The aim was to find which of 16 crystals of space group P6_3/mmc that contain nitrogen has a density of 9.00 g/cm³ to within 0.50 g/cm³. Candidates were calculated one after another with the unnamed plane-wave code at the PBE level. The following table gives the known mean atomic mass for each candidate.

```
candidate  mean atomic mass (u)
CaZrN                     48.44
Al2InN3                   35.13
Sc2BN                     28.68
GdN                       85.63
TaN                       97.48
Zr2AlN3                   41.91
AlGaN                     36.90
ZnSn2N                    79.20
PN                        22.49
Mo3N                      75.46
Os3N                     146.17
HfAl2N3                   45.75
Ta3N                     139.21
ZrAl2N3                   31.20
Co2IrN3                   58.68
HfN                       96.25
```

Candidates were selected with the help of earlier results for crystals of space group P6_3/mmc that contain nitrogen, which show that a higher mean atomic mass mostly coincides with a higher density.

The calculation for Os3N, chosen as the first candidate, yielded 18.10 g/cm³. A crystal with a lower mean atomic mass was required, since the result was too high. For Mo3N, with 75.46 u, the calculation yielded 9.17 g/cm³. Agreement within the tolerance was thereby obtained, and the search among the crystals was ended after two runs.